Here the aim is to find, among 15 crystals of three elements, one with a basal-plane lattice thermal conductivity at 300 K of 57.34 W/(m K), within 2.00 W/(m K). The calculations use PBEsol in VASP and cover one candidate at a time.

For each candidate, the transverse speed of sound is already known from earlier calculations. The following table gives these values.

```
candidate  structure  transverse speed of sound (km/s)
RbLaS2          R-3m                             2.394
GaAgTe2        I-42d                             1.734
MgGeN2         I-42d                             4.242
ZnCd2Te3       I-4m2                             1.692
RbLuTe2         R-3m                             1.752
Mg3Te2S        I-4m2                             1.931
Al4As3P          R3m                             3.473
Al2GaN3       I4/mmm                             6.083
ScAuO2      P6_3/mmc                             2.281
SrZn2P2        P-3m1                             3.085
Zn3TeS2         P3m1                             2.465
Al4Sb3P          R3m                             2.825
AlIn3P4         P3m1                             2.824
AlGa2N3         P3m1                             4.599
GaAlAs2        I-42d                             3.029
```

Earlier results for crystals of three elements show that those with a higher transverse speed of sound mostly have a higher basal-plane lattice thermal conductivity at 300 K. This guides the choice.

Mg3Te2S is the first candidate. Its basal-plane lattice thermal conductivity at 300 K is 6.94 W/(m K). This is too low. So the next candidate should have a higher transverse speed of sound. It is Al4As3P, with a transverse speed of sound of 3.473 km/s. It gives 52.37 W/(m K). The result is too low. The next candidate is MgGeN2, with a higher transverse speed of sound of 4.242 km/s. It gives 58.48 W/(m K). So this crystal meets the target of 57.34 W/(m K). The search stops.